# Locating a target minimum direct gap among crystals that contain aluminium

This search covers 9 crystals that contain aluminium, and the aim is a minimum direct gap of 0.680 eV within 0.070 eV. Candidates are calculated one by one with PBE+D3(BJ) in the unnamed code. Earlier calculations give the formation energy of each candidate, as listed below.

```
candidate     structure  formation energy (eV/atom)
Al3B5N8              Pm                       -0.78
Al2SeS            P-3m1                       -0.78
AlB5P3N3           Amm2                       -0.09
Al2GaInTeSe3         Cm                       -0.52
AlB3P2N2           Pmm2                       -0.19
ScAlTe3            P3m1                       -0.57
AlB3AsN3           Pmm2                       -0.33
Li3AlGa2S6           C2                       -1.02
AlCuCl4            P2/m                       -1.16
```

Guiding the choice is a trend seen in earlier results for crystals that contain aluminium, where a higher formation energy mostly goes with a smaller minimum direct gap.

1. First in line is AlCuCl4, whose minimum direct gap is 1.851 eV.
2. With the result too high, ScAlTe3 is chosen for its higher formation energy of -0.57 eV/atom. It yields 0.645 eV.

After two runs, ScAlTe3 reaches 0.645 eV and so meets the target of 0.680 eV.